The goal is to find, among 14 crystals that contain tin, one with a Fermi velocity of 8.093 ×10⁵ m/s ± 0.300 ×10⁵ m/s. Each candidate is calculated with SCAN in VASP 6.6.1. Structure relaxation was done earlier, with PBEsol. Known values of the mean atomic mass for the candidates:

\begin{tabular}{lr}
\hline
candidate & mean atomic mass (u) \\
\hline
InAgSn (Imm2) & 114 \\
SnC (WC type) & 65 \\
Au2PdSn (Heusler) & 155 \\
Cu2AuSn (P4/mmm) & 111 \\
Zn2CdSn (F-43m) & 90 \\
Co2AuSn (P4/mmm) & 108 \\
CdAu2Sn (F-43m) & 156 \\
Ni2AuSn (P4/mmm) & 108 \\
Ni2AuSn (Heusler) & 108 \\
TiSnC2 (R-3m) & 48 \\
AlAg2Sn (P-6m2) & 90 \\
Ag2AuSn (P4/mmm) & 133 \\
SnC (rock salt) & 65 \\
MnSnPN (P3m1) & 55 \\
\hline
\end{tabular}

Previous results for crystals that contain tin show mean atomic mass and Fermi velocity rising together in most cases, with a higher mean atomic mass usually paired with a higher Fermi velocity. This guides the selection.

The first candidate is Au2PdSn, with a Fermi velocity of 8.734 ×10⁵ m/s. Too high. The next candidate, Ag2AuSn, has a lower mean atomic mass of 133 u and gives 11.848 ×10⁵ m/s. The result for Ag2AuSn moved away from the target, against the rule of thumb, so the mean atomic mass is not all that counts. Since the value is too high, we choose Zn2CdSn, whose mean atomic mass is lower at 90 u. The result is 10.510 ×10⁵ m/s. That is too high, so a crystal with a lower mean atomic mass comes next: SnC (WC type), with a mean atomic mass of 65 u. It gives 8.303 ×10⁵ m/s. SnC (WC type) gives 8.303 ×10⁵ m/s, which meets the target of 8.093 ×10⁵ m/s. In total this needed four runs.